This section searches for the pressure that gives Ca (fcc) a Poisson's ratio of 0.327, within 0.002, using PET-OMAD-S in UPET 0.3.1. The available settings are 0, 1.5, 3 and 6 GPa. Calculations at any other setting cannot be requested.

The search begins with a run at 0 GPa, which gives 0.297.

With the first result too low and the first setting already at the edge of the range, there is only one direction left to search. Running 3 GPa next gives 0.327.

This meets the target within the tolerance, and the search is complete after two runs.